At what strain along [110] under uniaxial stress does BN (zinc blende) reach a minimum direct gap of 8.71 eV, to within 0.03 eV? To find out, we run LDA calculations in PySCF 2.15.1 at several settings. Before these calculations, the crystal structures had been relaxed with PBEsol. The settings available for a run are -3, -2, -1 and 0 %, and nothing in between.

The first run, at -3 %, gives 8.20 eV. With the first run at the end of the range already too low, every remaining candidate lies on one side. The workflow picks -1 % and obtains 8.56 eV. The last two results, joined by a straight line, point to about -0.2 %. Running at the nearest available setting, 0 %, gives 8.72 eV. This is within the tolerance of the target, so the search stops here.